### Finding the biaxial strain in its plane that gives NiO2 (single layer) a chosen ionisation energy

For NiO2 (single layer), we searched for the biaxial strain in its plane at which the ionisation energy equals 7.959 eV to within 0.010 eV, using PBEsol as implemented in Quantum ESPRESSO. Runs could be performed only at -1.5, 0, +1.5 and +3 %.

Starting at 0 %, we obtain 8.102 eV. This lies above the target. To learn in which direction the value changes, a second run was made at -1.5 %, giving 8.172 eV. Fitting a straight line to the last two points gives an estimate of about +3.1 %. The next run is at the nearest available setting, +3 %, and gives 7.963 eV. This is within the tolerance, so the search is complete.